We want the biaxial strain in the (100) plane at which Ta2NbVO10 (Pm) has a minimum direct gap of 1.62 eV, within 0.01 eV. The calculations for this are done with PBE in VASP 6.6.1. We can only run the calculations at the following settings: -1, 0, +1 and +2 %. Values in between are not available.

Our first run is at 0 %. It gives 1.51 eV. Since the value is too low and we do not yet know which way to go, we add a run at -1 %, which gives 1.62 eV. Good, that lies within the tolerance of the target value. The search ends here.